The aim is a band gap of 2.338 eV for ZrBrN (single layer), within 0.020 eV, by changing the biaxial strain in its plane. Each setting was calculated with r2SCAN+rVV10, using VASP. The crystal structures themselves had been relaxed beforehand with a different method, LDA. Since the calculations can only be done at -2, -1, 0, +1 and +2 %, the question really comes down to which of these settings gets closest.

I started at 0 %, which gives 2.245 eV. That is too low, and one run alone does not tell which way to go, so the second run is at +1 %. It gives 2.145 eV. A linear estimate from the last two runs suggests -0.9 %. I ran the nearest available setting, -1 %, and got 2.349 eV. That is close enough to 2.338 eV, so no further runs were needed.